The task is to find the share of Ga replaced by Al at which GaN (P4_2/mnm) has a band gap of 3.00 eV, to within 0.09 eV. Calculations with LDA, run in the unnamed code, are used for this. For this question, the available settings are 0, 25, 50, 75 and 100 % only.

The search starts at 100 %. The result there is 4.00 eV. An extreme setting was used first, and the value it produced is above the target. Because no setting lies further out, the search proceeds inward to 50 %, which gives 3.06 eV. The result lies within the tolerance of the target value, and the search stops after two runs.